Screening of crystals that contain lithium by effective hole mass

We search 10 crystals that contain lithium for an effective hole mass of 0.83 mₑ, within 0.06 mₑ, calculating one candidate at a time with PW91 in SIESTA. Values of the minimum direct gap for all candidates were available from earlier calculations and are collected below.

| candidate | structure | minimum direct gap (eV) |
|---|---|---|
| Li2TaNbO6 | R3 | 3.39 |
| NaLiS | half-Heusler | 3.07 |
| LiBiTe2 | R-3m | 1.08 |
| Li2TaNbO6 | R-3 | 2.86 |
| LiBO2 | P2_1/c | 5.43 |
| Li2TiWO6 | R3 | 3.57 |
| Li2Al3AuO6 | C2/m | 2.75 |
| LiZnAlF6 | P312 | 5.97 |
| Na3LiI4 | P-43m | 4.02 |
| Li4AgCl5 | Immm | 3.65 |

Among crystals that contain lithium, a larger minimum direct gap has mostly gone with a larger effective hole mass in earlier results, and the search uses this as a guide.

A first calculation for Li2TaNbO6 (R-3) gives 1.91 mₑ. Above the target, the search moves to a smaller minimum direct gap and takes LiBiTe2 (1.08 eV). This gives 0.79 mₑ. This result lies within the tolerance, so this crystal is the one looked for.